### Searching crystals of two elements for a target shear modulus

Using VASP 6.6.1 at the PBE+D3(BJ) level, we looked for a crystal among 16 crystals of two elements whose shear modulus is 64 GPa, within 2 GPa, one calculation at a time.

From earlier calculations, the candidates have the following mean nearest-neighbour distances:

```
candidate	mean nearest-neighbour distance (Å)
HgSe (P3_221)	2.5636
CdSe (P6_3/mmc)	2.6538
GaN (zinc blende)	1.9562
ZrS2 (P6_3mc)	2.5569
Ga2S3 (P-3m1)	2.4016
TiTe2 (CdI2 type)	2.7476
TaF5 (I4/m)	1.9119
CsBr (CsCl type)	3.7305
ZnO (wurtzite)	1.9884
P2Se3 (P2_1/c)	2.3003
TiS2 (P6_3mc)	2.4083
CsI (CsCl type)	3.9538
LuH2 (fluorite)	2.1520
CdS (wurtzite)	2.5367
InBi (P4/nmm)	3.1348
CdBr2 (R-3m)	2.7981
```

Going by earlier results for crystals of two elements, candidates with a larger mean nearest-neighbour distance should mostly have a lower shear modulus, so the choice is made on that basis.

Starting with InBi, we obtain 22 GPa. Below the target, hence a smaller mean nearest-neighbour distance: LuH2, with 2.1520 Å, gives 64 GPa. This crystal matches the target of 64 GPa, and the search stops.